Aim: find the strain along [010] under uniaxial stress at which Pb3O4 (Pbam) has a volume per atom of 16.75 Å³ (tolerance 0.02 Å³). Method: PBEsol, run in the unnamed code. Only 0, +1.5, +3 and +4.5 % can be run, and nothing else is available.

Began at 0 % and got 16.61 Å³. As the value is too low and stretching a crystal usually gives it more volume, the search moves to +3 %. This gives 16.91 Å³. A straight line through the last two runs reaches the target at about +1.4 %. Nearest available setting is +1.5 %, which gives 16.76 Å³. Inside the tolerance, so search finished. Total: three runs.

The table below gives every run, in the order carried out.

```
strain (%),volume per atom (Å³)
0,16.61
3,16.91
1.5,16.76
```